Here we want to know what pressure brings the change in volume per atom of LuYGa2O6 (I-42m) to -1.212 %, within a tolerance of 0.200 %. Each step is a calculation with PET-MAD-S 1.6 using UPET. Before you choose, check which settings are available. The calculations exist only for 2.5, 5, 7.5 and 10 GPa.

At 5 GPa, the first run comes out at -2.452 %.

Since the result is too low and a single run cannot show the direction, we try 7.5 GPa next, which gives -3.556 %.

Using a straight line through the two latest results, the estimate is about 2.2 GPa. The closest setting we can use is 2.5 GPa, and it yields -1.270 %.

That is within the tolerance of the target, so the search is finished.